The volume per atom of ScGaO3 (R32) depends on the share of Ga replaced by Al. The aim is a value of 10.19 Å³, within 0.03 Å³. The runs use PBEsol in Quantum ESPRESSO 7.5. Calculations are available only at 0, 25, 50, 75 and 100 %.

The search starts at 100 %. The result is 10.04 Å³. A value that is too low came from the first run. That run used a setting at the end of the range. The remaining candidates all lie on one side. 50 % comes next. The result is 10.33 Å³. The last two runs define a straight line. It meets the target at about 74 %. The next run is at 75 %, the nearest available setting, and gives 10.18 Å³. This is within the tolerance. The search ends here.